Using PBEsol in GPAW 26.7.0, I searched for the biaxial strain in the (100) plane at which Ni5Ge3 (C2/c) has a density of 9.017 g/cm³, with a tolerance of 0.010 g/cm³. In practice, runs were possible at the following settings and no others: -3, -2, -1 and 0 %.

At -1 %, the first calculation gives 8.927 g/cm³.
It is known that stretching a crystal usually lowers its density. As the result up to this point was too low, this pointed towards -2 %, which gave 9.016 g/cm³.
This is within the tolerance, so the search ended here.